This entry finds the biaxial strain in the (001) plane at which the volume per atom of Zn2SnPb (Pm) reaches 22.477 Å³, within 0.040 Å³. Calculations with PBE in GPAW 26.7.0 supply each value. Only the settings -2, -1, 0, +1 and +2 % are available for this search.

The initial setting is 0 %, and the result is 22.950 Å³. So far the result is too high, and stretching a crystal usually gives it more volume. The next run therefore uses -2 % and yields 22.494 Å³. This lies within the tolerance, so the search stops here.